For Li2HfMoO6 (R3), we want to find the biaxial strain in the (0001) plane at which the strain normal to the plane comes to -0.347 %, within 0.040 %. We answer this with calculations using PBEsol in VASP. Before we look for an answer, keep in mind that calculations can only be run at a fixed set of settings, namely -1.6, -0.8, +0.8 and +1.6 %.

The first run, at -1.6 %, gives 0.478 %.
At this point the result is too high. Here a basic fact helps us: a crystal that is stretched in a plane usually gets thinner across it. Following it, we choose -0.8 % for the next run and obtain 0.222 %.
A linear estimate from the last two runs puts the target at about +0.98 %. The nearest setting we can use is +0.8 %, which gives -0.186 %.
The last two runs define a straight line, and that line reaches the target near +1.43 %. The closest setting on offer is +1.6 %. It gives -0.333 %.
We have reached -0.347 % within the tolerance, and the search ends here.